**Finding a wanted shear modulus among crystals of space group P3m1**

Among 13 crystals of space group P3m1, I wanted to find one with a shear modulus of 102.3 GPa, allowing 4.0 GPa. Rather than calculating all of them, I computed the shear modulus with PBEsol in VASP for one candidate after another. I begin with the mean nearest-neighbour distance of the candidates, known from earlier calculations and given in the table below.

```
candidate  mean nearest-neighbour distance (Å)
AlCuAgIr                                  2.56
NaAg2IBr2                                 2.89
Mg3CdO4                                   1.99
InB2N3                                    1.62
Ga3InAsP3                                 2.39
Pt2Te2SeS                                 2.57
GaB5As3P3                                 2.04
Ga2BP3                                    2.16
HgZnTe2                                   2.68
NbSi3C4                                   1.92
Zn2SeS                                    2.36
Si2GeC3                                   1.90
ScCuS2                                    2.32
```

My choice is guided by earlier results for crystals of space group P3m1, in which those with a larger mean nearest-neighbour distance mostly show a lower shear modulus.

I began with HgZnTe2, for which the shear modulus comes out as 17.2 GPa. The result is below the target. Moving to a smaller mean nearest-neighbour distance, I took Mg3CdO4, at 1.99 Å, which gives 35.8 GPa. This is too low, so I turned to a crystal with a smaller mean nearest-neighbour distance: InB2N3, whose mean nearest-neighbour distance is 1.62 Å. It gives 108.1 GPa. The result is above the target. Moving to a larger mean nearest-neighbour distance, I took Si2GeC3, at 1.90 Å, which gives 173.7 GPa. Contrary to expectation, Si2GeC3 moves the result away from the target. The mean nearest-neighbour distance is thus only a partial guide, but I keep to the search. Since the value exceeds the target, the next candidate should have a larger mean nearest-neighbour distance. I chose NbSi3C4 (1.92 Å) and obtained 103.6 GPa. That matches the target of 102.3 GPa, and the search among the crystals is complete.